We look for a change in volume per atom of -0.453 %, within 0.040 %, among 13 titanium-doped crystals that contain carbon. Each candidate is calculated in turn with PET-OMat-S in UPET 0.3.1.

From previous calculations, the distances to the site's neighbours of the candidates are:

```
candidate  crystal structure                                                                defect  mean distance to neighbours (Å)
Hf4CN3                  Cmmm                                            Ti-doped, cell of 32 atoms                           2.2602
TaNbC2                 P-6m2                                            Ti-doped, cell of 32 atoms                           2.1350
Ta3CN2                  Amm2                                            Ti-doped, cell of 36 atoms                           2.1791
ZrWC                    P3m1                                            Ti-doped, cell of 27 atoms                           2.1714
HfNbAlC                P-3m1                                            Ti-doped, cell of 32 atoms                           2.1469
ZrC                rock salt                                            Ti-doped, cell of 32 atoms                           2.2975
NbC                   I4/mmm  Ti-doped, +0.75% biaxial strain in the (001) plane, cell of 32 atoms                           2.2174
YC2                     Immm     Ti-doped, +1% biaxial strain in the (100) plane, cell of 24 atoms                           2.5179
Hf5VC2N4                  Cm                                            Ti-doped, cell of 36 atoms                           2.2315
VC                 rock salt                                            Ti-doped, cell of 32 atoms                           2.1087
Zr4WC5                  R-3m                                            Ti-doped, cell of 40 atoms                           2.2575
TaSiC2                  P3m1  Ti-doped, +1.5% biaxial strain in the (0001) plane, cell of 32 atoms                           2.0725
ScTaC2                  R-3m                                            Ti-doped, cell of 28 atoms                           2.2219
```

To choose among the candidates, we use what earlier results show for titanium-doped crystals that contain carbon: a larger distance to the site's neighbours mostly comes with a smaller change in volume per atom.

First calculated: Ti-doped YC2, giving -2.179 %.

That is below the target, so the next candidate has a smaller distance to the site's neighbours: Ti-doped Hf5VC2N4, at 2.2315 Å. It gives -0.634 %.

From the last two results, a straight line meets the target at a distance to the site's neighbours of roughly 2.1979 Å. Among those left, Ti-doped Ta3CN2 is nearest with 2.1791 Å, and its result is -0.403 %.

Since the value lies above the target, we take Ti-doped NbC, whose distance to the site's neighbours is larger at 2.2174 Å. Its result is -0.293 %.

Against expectation, the result for Ti-doped NbC is further off. So more than the distance to the site's neighbours matters, and we keep searching. Since the value lies above the target, we take Ti-doped ScTaC2, whose distance to the site's neighbours is larger at 2.2219 Å. Its result is -0.415 %.

Ti-doped ScTaC2 meets the target with -0.415 %, after five runs.